Problem: at which biaxial strain in the (111) plane does the volume per atom of Cs (bcc) reach 110.0 Å³, to within 0.4 Å³? We answer this with PBEsol calculations in VASP. Keep in mind that calculations are available only at -3, -1.5, 0, +1.5 and +3 %, so the answer has to be one of these settings.

The first run, at -3 %, gives 104.9 Å³.
So far the result is too low. Recall that stretching a crystal usually gives it more volume. Following that, we try -1.5 % next and obtain 106.8 Å³.
Fitting a straight line to the last two results suggests +1.0 %. Rounding to the nearest available setting, we run +1.5 % and get 110.1 Å³.
The target is met within the tolerance, and the search is complete.